Among 10 crystals of space group P3m1, one with a density of states near the Fermi level of 0.974 states/eV per atom (tolerance 0.030 states/eV per atom) is sought. Each candidate is calculated separately, LDA+SOC in VASP 6.6.1. All geometries come from a prior relaxation with r2SCAN. Known mean atomic mass of each candidate:

\begin{tabular}{lr}
\hline
candidate & mean atomic mass (u) \\
\hline
VMo2SiC4 & 40 \\
Nb4MoCN4 & 54 \\
TaMo2SiC4 & 56 \\
HfCuN2 & 68 \\
TaNb4CN4 & 62 \\
Ti3Ta2Cu5 & 82 \\
HfMo2SiC4 & 56 \\
HfMnN2 & 65 \\
TiMo2SiC4 & 39 \\
Ti3Cu5Mo2 & 65 \\
\hline
\end{tabular}

Earlier results for crystals of space group P3m1 show that those with a higher mean atomic mass mostly have a higher density of states near the Fermi level. This guides the choice of the next candidate.

The search starts at TaNb4CN4, which gives a density of states near the Fermi level of 0.316 states/eV per atom.

Too low. Ti3Ta2Cu5, whose mean atomic mass is 82 u, is higher in mean atomic mass and gives 1.000 states/eV per atom.

This crystal is the one that was looked for, and the search ends.